Selecting from crystals of space group R3m by density

Among 8 crystals of space group R3m, one with a density within 0.100 g/cm³ of 3.117 g/cm³ is sought. Calculations with SCAN in VASP are run for one candidate at a time.

Known values of mean atomic mass for all candidates are listed here.

\begin{tabular}{lr}
\hline
candidate & mean atomic mass (u) \\
\hline
Al3GaInP5 & 42.04 \\
Mg2SeS & 39.91 \\
LuGaO3 & 58.54 \\
SiGe2Sn & 73.01 \\
BaTiS3 & 56.28 \\
Ga2AsP & 61.34 \\
AlBP2 & 24.93 \\
AlInO3 & 37.96 \\
\hline
\end{tabular}

The choice of candidates follows a pattern seen in earlier results for crystals of space group R3m: a higher mean atomic mass mostly comes with a higher density. A first calculation for BaTiS3 yields a density of 4.114 g/cm³. That is too high, so a crystal with a lower mean atomic mass comes next: Al3GaInP5, with 42.04 u. It gives 3.269 g/cm³. A straight line through the last two results puts the target at a mean atomic mass of about 39.48 u. Of the remaining candidates, Mg2SeS comes nearest (39.91 u), and it gives 2.741 g/cm³. The search closes here with no crystal found, after three runs. Expected range for mean atomic mass, from the results and the search rule: 39.91 u to 42.04 u. No candidate that is still untried lies within it. Closest result: 3.269 g/cm³, for Al3GaInP5.